### Finding the share of Ga replaced by In that gives GaAlP2 (R3m) a chosen density

I tried to determine the share of Ga replaced by In at which GaAlP2 (R3m) reaches a density of 3.572 g/cm³, allowing a deviation of 0.020 g/cm³. All runs were done with PBEsol in VASP. The settings available to me were 0, 33.3, 66.7 and 100 %, and no others.

I started at 100 % and got 3.708 g/cm³. I began with the extreme setting, but the value it gave was too high. All remaining settings lay on one side of it. With 66.7 % I obtained 3.575 g/cm³. Since this lies within the tolerance, I took it as the final result and stopped.